We search 10 crystals of space group P4/mmm for one with a density of states near the Fermi level of 0.62 states/eV per atom. A deviation of up to 0.04 states/eV per atom is accepted. Each candidate is calculated in turn with r2SCAN+rVV10 in VASP. The structures used here were not relaxed with the same method. Their relaxation had been done with PBE.

The table below lists the mean atomic mass of each candidate. These values are already known.

| candidate | mean atomic mass (u) |
|---|---|
| YHfRu2 | 117.38 |
| FePd | 81.13 |
| LaTiSO2 | 50.17 |
| Sr2ZnOsO6 | 52.68 |
| HfSnSe4 | 102.18 |
| Al4Ni3Pt | 59.89 |
| La2TiRuO6 | 52.28 |
| Ru6SiGe | 88.39 |
| Ba2TiRuO6 | 51.96 |
| PdPt | 150.75 |

Earlier results for crystals of space group P4/mmm show a pattern. Those with a higher mean atomic mass mostly have a higher density of states near the Fermi level. This guides our choice among them.

First, PdPt is calculated. Its density of states near the Fermi level is 1.78 states/eV per atom.

The value is too high. We therefore choose a crystal with a lower mean atomic mass. That crystal is Al4Ni3Pt, with 59.89 u. It gives 0.38 states/eV per atom.

By a straight line through the last two results, the target lies near a mean atomic mass of 75.47 u. We take FePd, whose mean atomic mass of 81.13 u is closest among those left. It gives 0.62 states/eV per atom.

This crystal meets the target within the tolerance. No further candidates are needed.